Exercise: setting the band gap of Nb2O5 (C2/m) by changing the biaxial strain in the (010) plane

The goal is to find the biaxial strain in the (010) plane that brings the band gap of Nb2O5 (C2/m) to 2.22 eV, with a tolerance of 0.02 eV. Each run is a PBEsol calculation in VASP. Keep in mind that runs exist for -2, -1, 0, +1 and +2 % only.

We start at 0 % and get 2.12 eV. That is too low. One run does not show which way to go, so the second run is at −2 %. It gives 1.93 eV.

The linear estimate from the last two runs is about +1.1 %. Of the available settings, +1 % is nearest. It gives 2.23 eV. That meets the target of 2.22 eV within the tolerance, and the search ends.